We searched for the biaxial strain in the (0001) plane that brought the mean nearest-neighbour distance of GeSn2Te2Se (P-3m1) to 2.985 Å, within 0.001 Å, using PET-OMAD-S calculations in UPET 0.3.1. The available settings were -1.6, -0.8, 0, +0.8 and +1.6 %, and no runs were made at other values.

A first run was made at 0 %. It gave 2.971 Å.

The next setting followed from physics: stretching a crystal usually moves its atoms apart. As the value was too low, we ran +1.6 %, which gave 2.985 Å.

This was within the tolerance, and the search ended there.